### Share of Au replaced by Na as a control on the mean nearest-neighbour distance of Au (bcc)

Using PBEsol in GPAW, we searched for the share of Au replaced by Na giving a mean nearest-neighbour distance of 2.8424 Å for Au (bcc), to within 0.0060 Å. Runs were possible only at 0, 25, 50, 75 and 100 %.

The search began at 0 %, with a result of 2.8251 Å.

With the first run at one end of the range and its value too low, the remaining settings all lay on one side. We ran 25 % next and obtained 2.8550 Å.

Between the neighbouring settings 0 % and 25 % the result passed the target of 2.8424 Å, but both values were outside the tolerance. We therefore recorded 25 %, whose value of 2.8550 Å was closest, and noted that a straight line between the two results reached the target at about 14 %.